# Target strain normal to the plane of LaAsP2 (C2/m) via control of biaxial strain in the (010) plane

Objective: find the biaxial strain in the (010) plane at which the strain normal to the plane of LaAsP2 (C2/m) reaches 1.431 % within 0.300 %. Each run is a PBEsol calculation in VASP 6.6.1. Runs are available only at the following settings: -3, -1.5, +1.5 and +3 %.

The first run is made at +3 % and gives -2.357 %. As a crystal that is stretched in a plane usually gets thinner across it, a value that is too low indicates on which side to continue. The next run uses -1.5 % and yields 1.555 %. The tolerance is met. No further runs are made. The exact target value of 1.431 % lies at about -1.36 %, according to interpolation between runs.